For 13 crystals of space group F-43m, PBE calculations in GPAW determine the band gap one crystal at a time until one matches 4.15 eV within 0.20 eV. The calculations start from structures already relaxed with r2SCAN.

The table below lists the mean atomic mass of each candidate, which is already known.

```
candidate   mean atomic mass (u)
BaSrZrHfO6                 59.07
Li2AgBi                    82.68
Li2AuSb                    83.15
Mg4TiSnO8                  27.98
TiSiO4                     23.32
BaSrHfPbO6                 70.66
BaSrHfTiO6                 54.73
BaSrHfGeO6                 57.21
Li2AgSb                    60.88
BaSrHfNbO6                 59.23
Cu2AuSb                   111.46
In2AuSb                   137.09
Li2AlRh                    35.94
```

This trend holds for crystals of space group F-43m in earlier results: as the mean atomic mass gets higher, the band gap mostly gets smaller. It guides which candidate comes next.

The first candidate is BaSrHfNbO6, with a band gap of 0.00 eV. That is too low, so the next candidate has a lower mean atomic mass: TiSiO4, at 23.32 u. It gives 4.10 eV. With 4.10 eV, TiSiO4 meets the target of 4.15 eV. The search takes two runs.